Target: basal-plane lattice thermal conductivity at 300 K of 15.33 W/(m K) for MgF2 (rutile), within 0.30 W/(m K). Setting to vary: pressure. Calculations with PET-OMat-S in UPET 0.3.1. The available settings are 0, 2, 4 and 6 GPa. Nothing in between can be run.

At 0 GPa the value is 14.78 W/(m K).

The value from the first run was too low. That run was already at an end of the available settings. So the search moves to the one side left. Next is 2 GPa, with 16.26 W/(m K). 0 GPa and 2 GPa are neighbours, and the target of 15.33 W/(m K) falls between their results. Neither is close enough. The search ends without a match. Best is 0 GPa, at 14.78 W/(m K). Linear interpolation gives about 0.7 GPa for the target.